The task is to find, among 12 films with (010) faces, one whose electron affinity equals 3.72 eV within 0.07 eV. Calculations with HSE06@PBE in GPAW 26.7.0 are done one candidate at a time. The geometries were not relaxed with the same method. They had been relaxed with PBEsol in advance.

We begin with known results. Earlier calculations provide the band gap of each candidate, as listed below.

| candidate | crystal structure | film | band gap (eV) |
|---|---|---|---|
| Li2ZnGeO4(010) | C2/m | 5.8 Å | 4.5 |
| ZnBeTeS(010) | Cm | 5.8 Å | 2.5 |
| K3S2Cl3O7(010) | – | 8 Å, S at the surface | 4.7 |
| AlIn2P3(010) | Cc | 12.2 Å | 1.9 |
| PbCO3(010) | Pnma | 7.7 Å | 5.1 |
| AlGa2N3(010) | Imm2 | 14.2 Å | 3.4 |
| Li2AlGaO4(010) | C2/m | 4.3 Å | 3.7 |
| Bi2Se3(010) | Pnma | 8.2 Å | 1.8 |
| MgCd3S4(010) | P2_1/m | 7.6 Å | 1.5 |
| Na2CdCl4(010) | Pbam | 11.8 Å | 5.2 |
| Bi2O3(010) | P2_1/c | 12.1 Å | 3.2 |
| SrSnO2(010) | P2_1/m | 8.9 Å | 2.8 |

Earlier results suggest a rule that holds for films with (010) faces. Where the band gap is larger, the electron affinity is mostly smaller. We follow this rule in choosing candidates. A first calculation, for Li2ZnGeO4(010), gives an electron affinity of 3.21 eV. This is too low. The next candidate should have a smaller band gap. We take Li2AlGaO4(010), with a band gap of 3.7 eV. It gives 2.96 eV. The rule of thumb fails for Li2AlGaO4(010). Its result lies further from the target. So the band gap is only a partial guide, and the search continues. To raise the result, the search moves to a smaller band gap with ZnBeTeS(010) (2.5 eV), which gives 3.77 eV. The result matches the target of 3.72 eV. This crystal is the one sought.